### Biaxial strain in the (001) plane as a handle on the in-plane stress of ZrHfN (Pm)

I looked for the biaxial strain in the (001) plane that brings the in-plane stress of ZrHfN (Pm) to 2.794 GPa, within 0.300 GPa, using PET-OMat-S in UPET. For reference, the setup only allows runs at -1.5, -0.75, +0.75 and +1.5 %.

The first setting tried is -1.5 %, which gives -2.332 GPa. The current value is too low, and more stretching needs more tensile stress. That makes +0.75 % the sensible next step. It gave 2.193 GPa.

Still not there, though the change went the right way. The next run, at +1.5 %, gives 3.638 GPa. No setting hits the target here. +0.75 % and +1.5 % are neighbours, and 2.794 GPa lies between their results, but neither lands within the tolerance. The closest is +0.75 %, with 2.193 GPa. A straight line between the two results reaches 2.794 GPa at about +1.06 %.